To find the biaxial strain in its plane at which Bi2Te2Se (single layer) has an electron affinity of 4.286 eV (within 0.030 eV), I did a series of r2SCAN+D3(BJ) runs with VASP. Bear in mind that the only settings available for runs are -2, -1, 0, +1 and +2 %.

A first calculation at 0 % came out at 4.467 eV.

That is above the target. To see which way the value moves, a second run was needed, and at +2 % it gave 4.801 eV.

A linear estimate from the last two points puts the target at roughly -1.1 %, so the next run was at -1 %, the closest available setting, giving 4.290 eV.

That falls within the tolerance, so no further runs were needed.